The aim is to find the pressure that brings the maximum atomic spin moment of Fe2AsBr (P-6m2) to 1.470 μB within 0.040 μB, using PBE calculations performed in CP2K 2026.2. The crystal structures had been relaxed beforehand with PBEsol. The available runs are restricted to the settings 0, 5, 10 and 15 GPa.

The search starts at 0 GPa, where the result is 2.298 μB.

Because the initial run was made at the extreme setting and its value was too high, the search could continue in one direction only. At 5 GPa the value is 2.131 μB.

The last step moved in the right direction but not far enough. The next run, at 10 GPa, goes further and gives 2.121 μB.

The last step brought the result closer without reaching the target. A further step to 15 GPa gives 1.496 μB.

This lies within the tolerance, and the search is complete after four runs.

A record of all runs, in the sequence performed, is given in the table below.

```
pressure (GPa)  max. spin moment of an atom (μB)
0                                          2.298
5                                          2.131
10                                         2.121
15                                         1.496
```